Calculations with PBE in GPAW 26.7.0 were used to establish at which shear strain between [110] and [001] the band gap of Sr2TiSnO6 (P4/mmm) comes to 2.67 eV, with a tolerance of 0.01 eV. No settings other than 0, +2.25, +4.5 and +6.75 % are accessible in the calculations.

The first setting tested was +6.75 %, giving 2.55 eV. The first run was made at the extreme end of the available settings, and its result was too low. Only settings on one side therefore remain, and +4.5 % was taken next. It gave 2.61 eV. From a straight line through the last two points, the target is expected at approximately +2.2 %, so the nearest available setting, +2.25 %, was used next, giving 2.65 eV. The last step went in the right direction but not far enough, so the next run was made further on, at 0 %. It gave 2.67 eV. With this result inside the tolerance, the search was concluded after four runs.